# Which of the films that contain tellurium reaches the target ionisation energy

We ask which of 13 films that contain tellurium has an ionisation energy of 4.5 eV, within 0.1 eV, and calculate the ionisation energy one candidate at a time with LDA in GPAW. A relaxation with PBEsol precedes these calculations and fixes the structures.

Previous calculations supply the band gap for each candidate, listed here.

| candidate | crystal structure | film | band gap (eV) |
|---|---|---|---|
| AgBiTeO(100) | P4/nmm | 8.1 Å | 0.2 |
| Sn2Pb3Te3Se2(010) | Imm2 | 6.3 Å | 0.7 |
| ZnBeTeS(010) | Cm | 3.9 Å | 3.2 |
| In4Te3O3(010) | Cm | 4.2 Å | 1.5 |
| Zn2HgTe3(11-20) | P3m1 | 8.8 Å | 1.2 |
| Pb2TeSe(11-20) | R-3m | 8.9 Å | 0.9 |
| Zn2TeSe(11-20) | P3m1 | 4.1 Å | 2.9 |
| ZnCdTe2(11-20) | R3m | 6.6 Å | 1.6 |
| TlBiTeSe(11-20) | R3m | 4.4 Å | 1.2 |
| GeSnTe2(010) | Cm | 4.3 Å | 0.6 |
| GeTe(11-20) | R3m | 12.5 Å | 0.6 |
| ZnBe2CdTe3Se(010) | Cm | 6.2 Å | 1.9 |
| MgCdTe2(110) | I-42d | 6.9 Å | 1.9 |

Among films that contain tellurium, a larger band gap mostly goes with a higher ionisation energy, according to earlier results. The search uses this to pick the next candidate.

The first candidate is Zn2HgTe3(11-20), and its ionisation energy comes out as 5.3 eV.

The result exceeds the target. We therefore pick AgBiTeO(100), whose band gap is smaller at 0.2 eV, and obtain 4.3 eV.

Too low. The next candidate, GeSnTe2(010), has a larger band gap (0.6 eV) and yields 4.5 eV.

This crystal is the one the search looks for, so it ends here.